This page follows a search among 15 crystals that contain magnesium for a band gap of 1.3 eV, within 0.2 eV. Each candidate gets its own r2SCAN calculation in the unnamed code. We take the structures from an earlier relaxation with PBE. Below, each candidate comes with its known mean atomic mass.

| candidate | structure | mean atomic mass (u) |
|---|---|---|
| Mg2Al3InO8 | Cm | 26.6 |
| Mg2ZrTiS6 | R3 | 38.0 |
| Mg2TiSiO6 | R3 | 22.1 |
| MgZnSi2N4 | P2_1 | 25.2 |
| LaMg | CsCl type | 81.6 |
| MgZnAl3InO8 | Cm | 29.5 |
| Mg2Zn2Si4P3N5 | P1 | 28.4 |
| MgCu2SiO4 | P-3m1 | 30.4 |
| Mg2Zn3SnSe3S3 | P31m | 58.0 |
| MgZnSiGeO6 | R3 | 28.6 |
| MgZn4CuO6 | P3m1 | 37.1 |
| Mg2ZrHfS6 | R3 | 51.1 |
| Mg3Zn4CdO8 | Pm | 35.9 |
| MgAl2S4 | spinel | 29.5 |
| Mg6InCd | P4/mmm | 46.6 |

For crystals that contain magnesium, earlier results link a higher mean atomic mass to a smaller band gap in most cases, and we pick candidates accordingly. We begin with MgZnSiGeO6 and obtain a band gap of 4.1 eV. We need a lower result, so we take Mg2Zn3SnSe3S3, with a higher mean atomic mass of 58.0 u. The calculation gives 1.2 eV. This crystal meets the target of 1.3 eV, so the search ends after two runs.